## Films with (001) faces: search for a given electron affinity

The question was which of 11 films with (001) faces has an electron affinity of 4.593 eV, within 0.100 eV. We calculated the electron affinity for one candidate at a time with HSE06 in VASP 6.6.1. Before these calculations, all structures had already been relaxed with r2SCAN.

Each candidate's band gap had been calculated earlier. These values are given below.

| candidate | crystal structure | film | band gap (eV) |
|---|---|---|---|
| NaSb(001) | P2_1/c | 16.4 Å | 1.308 |
| BaCeO3(001) | Pnma | 12.4 Å | 4.050 |
| Y2HfO5(001) | Cmcm | 16.1 Å | 4.211 |
| PbO2(001) | rutile | 5.1 Å | 1.497 |
| Li2TiF6(001) | P4_2/mnm | 18.1 Å | 6.702 |
| CdSb(001) | Pbca | 8.5 Å | 1.353 |
| YWN3(001) | C2/c | 5.8 Å | 2.746 |
| CaC2(001) | I4/mmm | 6.3 Å | 3.571 |
| PtSbAs(001) | P2_13 | 6.2 Å | 0.634 |
| CdO(001) | rock salt | 7.1 Å | 1.051 |
| TiGeO4(001) | P2_1/c | 7.4 Å | 3.541 |

Among films with (001) faces, a larger band gap had mostly gone with a smaller electron affinity in earlier results, and we chose candidates accordingly.

The first candidate was Y2HfO5(001), and its electron affinity came out as 1.180 eV. Too low. The next candidate, CdO(001), had a smaller band gap of 1.051 eV and came out at 4.603 eV. The result was within the tolerance, and the search ended with this crystal.